At which thickness of a film with (101) faces does the density of states near the Fermi level of YB2C2 (P4/mbm) come to 0.187 states/eV per atom, within 0.001 states/eV per atom? This question is answered here with r2SCAN calculations in VASP 6.6.1. For the structures, I used geometries that had been relaxed earlier with PBEsol. Only the settings 5.8, 7.3, 8.8 and 10.2 Å were available for the runs.

The first run, at 5.8 Å, gives 0.303 states/eV per atom. Run one used an end setting and came out too high. That leaves settings on one side only. Next is 8.8 Å, which gives 0.187 states/eV per atom. This value is sufficiently close to the target, and so no further runs were needed.